Suppose we want the lattice parameter a of SrTe (rock salt) to be 6.22 Å, give or take 0.03 Å. What share of Te replaced by S is needed? Calculations with r2SCAN, using the unnamed code, will tell us. We are limited to a fixed set of settings here, namely 0, 25, 50, 75 and 100 %, so no other values can be chosen.

Starting at 100 %, we obtain 6.04 Å. Because the first run was already at an extreme setting and came out too low, only settings in the other direction remain. We therefore move to 50 %, which gives 6.41 Å.

If we draw a straight line through the last two results, it meets the target at roughly 76 %. We therefore run at 75 %, the closest available setting, and get 6.24 Å. This is within the tolerance, so the search ends here.